We want to find the pressure at which TaSiSnC (Pmm2) has a density of 9.1 g/cm³, to within 0.1 g/cm³, using PET-OMat-S in UPET. Because runs can only be done at 0, 5, 10 and 20 GPa, the question has to be settled at one of these settings.

A first run at 5 GPa comes out at 8.6 g/cm³. Our current value is too low. Physics points the way here: pressure raises the density. Following that, we moved to 10 GPa and obtained 8.9 g/cm³. The change was in the right direction but not large enough, so the next run at 20 GPa goes further and gives 9.4 g/cm³. Between the neighbouring settings 10 GPa and 20 GPa the result passes the target of 9.1 g/cm³, yet neither of them lands within the tolerance. The closest we can get is 10 GPa, which gives 8.9 g/cm³. A linear estimate between the two places the target at about 14.0 GPa.